The aim is to find which of 13 crystals of space group Amm2 has an effective electron mass of 0.43 mₑ, within 0.06 mₑ. The effective electron mass is calculated for one candidate at a time with r2SCAN in the unnamed code.

The minimum direct gap of each candidate is known from earlier calculations and is listed below.

| candidate | minimum direct gap (eV) |
|---|---|
| GeP2H5CI3 | 1.521 |
| PbP2H5CI3 | 1.654 |
| BaCaZr2O6 | 4.271 |
| MgZnH3F | 2.662 |
| MgZnCd2O4 | 0.846 |
| RbLuTi2O6 | 3.284 |
| Ga4SiSnO10 | 3.369 |
| Al4As3P | 1.775 |
| KLuTi2O6 | 3.237 |
| NaLuTi2O6 | 3.314 |
| BaCaHf2O6 | 4.581 |
| BaCaTi2O6 | 2.916 |
| BaCaSn2O6 | 2.707 |

To steer the search, the trend from earlier results for crystals of space group Amm2 is used. Where the minimum direct gap is larger, the effective electron mass is mostly larger as well.

For the first candidate, MgZnCd2O4, the effective electron mass comes out as 0.17 mₑ. The value falls short of the target, so the search moves to a larger minimum direct gap. GeP2H5CI3, at 1.521 eV, gives 0.41 mₑ. With this result the target of 0.43 mₑ is met, and the search stops after two runs.